## Searching crystals of space group P3m1 for a target band gap

Which of 13 crystals of space group P3m1 has a band gap of 0.92 eV, within 0.04 eV? We calculate the band gap one candidate at a time with LDA in SIESTA. All structures come from a prior relaxation with PBE. We start from the mean atomic mass, already known for all candidates:

| candidate | mean atomic mass (u) |
|---|---|
| Sc2GaN3 | 34 |
| NbSi2Ge2C | 51 |
| NaLiS2 | 24 |
| HfSi4C5 | 35 |
| Si5Ge3 | 45 |
| FeNiPt | 103 |
| ZrHfTi2W8 | 153 |
| RbLiS2 | 39 |
| Cd8Te3Se4S | 102 |
| Al6Sb2As3P | 55 |
| KLiS2 | 28 |
| TaNbC | 95 |
| NbMo2CN2 | 54 |

For crystals of space group P3m1, earlier results link a higher mean atomic mass to a smaller band gap in most cases, and we pick candidates accordingly.

1. The first candidate is HfSi4C5, and its band gap comes out as 1.01 eV.
2. This is too high, so we move to a crystal with a higher mean atomic mass: RbLiS2, with 39 u. It gives 0.93 eV.

So this crystal is the one we look for, found after two runs.